### A worked example: setting the density of Ta2NbN3 (R32) through the biaxial strain in the (10-10) plane

Our question concerns Ta2NbN3 (R32): for which biaxial strain in the (10-10) plane is its density equal to 12.427 g/cm³, within a tolerance of 0.030 g/cm³? We answer it by calculation, using the unnamed code with r2SCAN. In the present case, a calculation can be run at -1.6, -0.8, 0, +0.8 and +1.6 % only.

The first run, at 0 %, gives 12.732 g/cm³. The value so far is too high. We know that stretching a crystal usually lowers its density, so the next setting to try is +1.6 %. It gives 12.437 g/cm³. The result meets the target of 12.427 g/cm³ within the tolerance, and no further runs are needed.